Finding the strain along [010] under uniaxial stress that gives Zn4TeSe2S (Cm) the wanted minimum direct gap

The question for this entry: at which strain along [010] under uniaxial stress does the minimum direct gap of Zn4TeSe2S (Cm) reach 1.70 eV, within 0.01 eV? We answer it with HSE06@PBE calculations in GPAW. The atomic positions and cell shapes used here were obtained earlier with r2SCAN. Calculations can be done at -2.4, -1.2, 0, +1.2 and +2.4 %, and at no other setting.

The first run, at +2.4 %, gives 1.87 eV. With the first run at an end of the range and its value too high, there is just one side left to search. Next in line is +1.2 %, giving 1.82 eV. Drawing a straight line through the last two points puts the target near -1.7 %. So we go to -1.2 %, which gives 1.70 eV. That is within the tolerance, so the search ends here.